### A target maximum zone-centre phonon frequency without LO shift among crystals of space group Cmmm

Which of 12 crystals of space group Cmmm has a maximum zone-centre phonon frequency without LO shift of 214.0 cm⁻¹, within 20.0 cm⁻¹? We calculate the maximum zone-centre phonon frequency without LO shift for one candidate at a time, using MACE-MPA-0 in MACE. The mean atomic mass of every candidate is known beforehand and is shown below.

```json
[
  {"candidate": "Ni5Si3", "mean atomic mass (u)": 47.21},
  {"candidate": "W3MoSi8", "mean atomic mass (u)": 72.68},
  {"candidate": "La2TiAl3O9", "mean atomic mass (u)": 36.71},
  {"candidate": "YIn3N4", "mean atomic mass (u)": 61.17},
  {"candidate": "V4AlGaB4", "mean atomic mass (u)": 34.37},
  {"candidate": "Hf2TiNbO8", "mean atomic mass (u)": 52.15},
  {"candidate": "Mg6ZnCdS8", "mean atomic mass (u)": 36.26},
  {"candidate": "Ti2Mo2CN", "mean atomic mass (u)": 52.28},
  {"candidate": "TaSbSe4", "mean atomic mass (u)": 103.10},
  {"candidate": "Mg3FeF8", "mean atomic mass (u)": 23.40},
  {"candidate": "Ba3Ti2NbO9", "mean atomic mass (u)": 49.64},
  {"candidate": "MnFePdPt", "mean atomic mass (u)": 103.07}
]
```

Earlier results for crystals of space group Cmmm show that those with a higher mean atomic mass mostly have a lower maximum zone-centre phonon frequency without LO shift. We use this to guide the choice. The search opens with Mg6ZnCdS8, whose maximum zone-centre phonon frequency without LO shift turns out to be 333.2 cm⁻¹. Too high. To bring the value down, we move to a higher mean atomic mass. The next candidate is Ti2Mo2CN with 52.28 u, and it gives 585.4 cm⁻¹. This is a setback. Ti2Mo2CN lands further from the target, contrary to the rule of thumb, which shows that the mean atomic mass is not the only factor. We keep searching. We are above the target, so the next crystal should have a higher mean atomic mass. MnFePdPt fits, with 103.07 u, and gives 234.9 cm⁻¹. That is too high, so next we pick a crystal with a higher mean atomic mass: TaSbSe4, at 103.10 u. It gives 203.6 cm⁻¹. This is within the tolerance of the target, so this crystal is the one we were looking for.